The aim is to find the pressure at which the lattice parameter a of MgZnO2 (P3m1) reaches 3.2547 Å, within 0.0020 Å. This is determined by calculations with PBEsol+U in Quantum ESPRESSO. Calculations are available only at 0, 1.5, 3 and 6 GPa.

Starting at 0 GPa gave 3.2736 Å.

Because pressure usually shortens the lattice parameters, a result that is too high indicates on which side the next setting lies. 1.5 GPa was therefore run, giving 3.2638 Å.

From a straight line through the last two points, the target is expected at approximately 2.9 GPa, so the nearest available setting, 3 GPa, was used next, giving 3.2550 Å.

This is within the tolerance of the target, and the search was ended after three runs.

All runs described above are listed in the following table in the order in which they were carried out.

```
pressure (GPa)   a (Å)
0               3.2736
1.5             3.2638
3               3.2550
```